### Among crystals that contain molybdenum: a crystal with a target formation energy

A formation energy of -0.57 eV/atom is wanted, within 0.05 eV/atom. The candidates are 8 crystals that contain molybdenum. Each is calculated in turn, with r2SCAN in VASP.

Earlier calculations give the following values of mean nearest-neighbour distance for the candidates.

\begin{tabular}{lr}
\hline
candidate & mean nearest-neighbour distance (Å) \\
\hline
MoN (P6\_3mc) & 2.143 \\
WMo2 (CdI2 type) & 2.730 \\
IrMoSi (half-Heusler) & 2.525 \\
NaMoSO (R3m) & 2.280 \\
Ga3WMo2O12 (C2/m) & 1.914 \\
W2Mo2BP (P2\_1) & 2.281 \\
Ta5Mo3 (P4/mmm) & 2.769 \\
W2Mo (Immm) & 2.641 \\
\hline
\end{tabular}

It has been found for crystals that contain molybdenum that, where the mean nearest-neighbour distance is larger, the formation energy is mostly higher as well. This guides the search.

1. The first choice is Ga3WMo2O12, with a result of -2.15 eV/atom.
2. This is too low. So a crystal with a larger mean nearest-neighbour distance is taken next: IrMoSi, with 2.525 Å. It gives -0.34 eV/atom.
3. Too high a value is found. Next comes W2Mo2BP, whose mean nearest-neighbour distance is smaller, at 2.281 Å. The result is -0.10 eV/atom.
4. Against the rule of thumb, W2Mo2BP led away from the target. Clearly, the mean nearest-neighbour distance does not decide everything. Further candidates are tried. To bring the result down, a crystal with a smaller mean nearest-neighbour distance is chosen, namely MoN at 2.143 Å, and it yields -0.55 eV/atom.

This is the crystal that was looked for, and the search ends.